Using r2SCAN in VASP, I searched for the strain along [100] under uniaxial stress at which the transverse strain of Ba2SrTi3O9 (Cmmm) equals −0.492 %, within a tolerance of 0.050 %. Runs are possible only at the following settings: -2.4, -1.2, +1.2 and +2.4 %.

At −2.4 %, the first calculation gave 0.574 %. With the result too high, I relied on the fact that a crystal that is stretched in one direction usually shrinks across it. That points towards −1.2 %, which gave 0.279 %. The last two runs, joined by a straight line, suggest about +1.9 %. At +2.4 %, the nearest setting available, the result was −0.513 %. With this result the target is met within the tolerance, after three runs.

I have collected all of these runs in the following table, in chronological order.

```
strain (%),transverse strain (%)
-2.4,0.574
-1.2,0.279
2.4,-0.513
```